### Matching a wanted formation energy among crystals that contain aluminium

In this exercise we look among 10 crystals that contain aluminium for one with a formation energy of -2.820 eV/atom, within 0.100 eV/atom. The formation energy is calculated for one candidate at a time with MACE-MPA-0 in MACE. Earlier calculations already give the volume per atom for each candidate, as listed in the following table.

```
candidate     structure  volume per atom (Å³)
Al8Co3Ni2Cu3       Pmm2                 12.21
YAl2InO6            R32                 10.38
ScAlN2           Pna2_1                 12.38
AlIn2N3          P6_3mc                 14.24
AlGa7As7P            Cm                 23.32
TaAlCuAg          F-43m                 15.44
Al3BP2N2          P-4m2                 13.10
LaAlO3           I4/mcm                 11.16
AlGaIn2Se6           R3                 23.92
Al8Co            I4/mmm                 15.25
```

We can guide the search with a trend seen in earlier results for crystals that contain aluminium: where the volume per atom is larger, the formation energy is mostly higher as well. We start with AlIn2N3, whose formation energy comes out as -0.369 eV/atom. Because the value is above the target, we look for a smaller volume per atom and take YAl2InO6 (10.38 Å³). Its result is -2.881 eV/atom. This crystal is therefore the one we were looking for, and the search ends here.